Which of 12 crystals of space group P31m that contain tellurium has a formation energy of -0.552 eV/atom, within 0.020 eV/atom? The formation energy is calculated with r2SCAN in VASP 6.6.1, one candidate at a time.

Values of the mean nearest-neighbour distance for all candidates were available from earlier calculations and are collected below.

```
candidate      mean nearest-neighbour distance (Å)
Mg5ZnTe6                                      2.74
Zn6Cd6TeSe2S9                                 2.41
Cd12TeSe2S9                                   2.57
Zn6Te5S                                       2.52
Zn6Te5Se                                      2.57
Zn6TeS5                                       2.36
Cd12Te2SeS9                                   2.57
Zn6Cd6Te2SeS9                                 2.42
Zn6Te5O                                       2.36
ZnHg5Te6                                      2.77
ZnCd5Te6                                      2.76
MgCd6Hg5Te6S6                                 2.64
```

Earlier results for crystals of space group P31m that contain tellurium show that those with a larger mean nearest-neighbour distance mostly have a higher formation energy. This trend guides the choice of candidates.

Starting with Cd12Te2SeS9, the result is -0.728 eV/atom. Being below the target, this calls for a larger mean nearest-neighbour distance. Mg5ZnTe6, at 2.74 Å, gives -0.968 eV/atom. Contrary to the rule of thumb, Mg5ZnTe6 lies further from the target. The mean nearest-neighbour distance alone does not decide the result, and the search goes on. Being below the target, this calls for a larger mean nearest-neighbour distance. ZnHg5Te6, at 2.77 Å, gives -0.245 eV/atom. Joining the last two results by a straight line gives about 2.76 Å as the mean nearest-neighbour distance for the target. ZnCd5Te6, with 2.76 Å, is nearest among those left and gives -0.558 eV/atom. This crystal satisfies the tolerance and is the one looked for, and the search concludes after four runs.